Among 11 crystals of space group R3, one with a band gap of 2.853 eV, within 0.100 eV, is sought. Candidates are calculated one at a time with WC in SIESTA. For each candidate the volume per atom is known from earlier calculations and appears in the following table.

| candidate | volume per atom (Å³) |
|---|---|
| AlGa2InO6 | 10.203 |
| ScGa2InS6 | 19.929 |
| HfZn2GeO6 | 10.606 |
| ScGa3O6 | 10.325 |
| Hf2ZnCdO6 | 12.127 |
| Na7Pt4Sb | 24.645 |
| Li2ZnCdF6 | 11.081 |
| Zn4CdCoO6 | 12.261 |
| HfZn2SnO6 | 11.488 |
| HfZn2SiO6 | 9.999 |
| InAu4Bi | 20.302 |

Since earlier results for crystals of space group R3 mostly pair a larger volume per atom with a smaller band gap, the search is steered accordingly. The calculation for Li2ZnCdF6, taken first, yields 4.026 eV. Too high. Moving to a larger volume per atom, the next candidate is Hf2ZnCdO6 (12.127 Å³), which gives 3.366 eV. A straight line through the last two results puts the target at a volume per atom of about 12.940 Å³. Of the crystals left, Zn4CdCoO6 comes nearest, at 12.261 Å³, and gives 0.000 eV. The results so far, together with the rule that guided the search, place the volume per atom of the wanted crystal between 12.127 Å³ and 12.261 Å³, yet no untried candidate falls in that interval. The closest result, 3.366 eV, belongs to Hf2ZnCdO6, and the search ends here after three runs.